Matching a wanted estimated Vickers hardness within crystals of space group P-43m

I looked for a crystal among 9 crystals of space group P-43m whose estimated Vickers hardness is 4.2 GPa to within 0.2 GPa, computing one at a time with PET-OMAD-S in UPET 0.3.1.

Previous calculations provide the volume per atom for each candidate, listed below.

| candidate | volume per atom (Å³) |
|---|---|
| Al4P3N | 17.4 |
| Ga4P3N | 17.6 |
| In4AsN3 | 18.2 |
| B4As3N | 11.5 |
| GaIn3As4 | 26.8 |
| In4P3N | 22.6 |
| GeSn4C3 | 18.7 |
| AlGa3Sb4 | 28.7 |
| AlGa3P4 | 20.2 |

Earlier results for crystals of space group P-43m show that a larger volume per atom mostly goes with a lower estimated Vickers hardness, which guides the choice here.

I started with Ga4P3N. Its estimated Vickers hardness comes out as 8.4 GPa. Too high. A larger volume per atom should help, so In4P3N (22.6 Å³) comes next and yields 5.4 GPa. Above the target. A larger volume per atom is tried with GaIn3As4 (26.8 Å³), which gives 4.1 GPa. This crystal fits, so the search stops.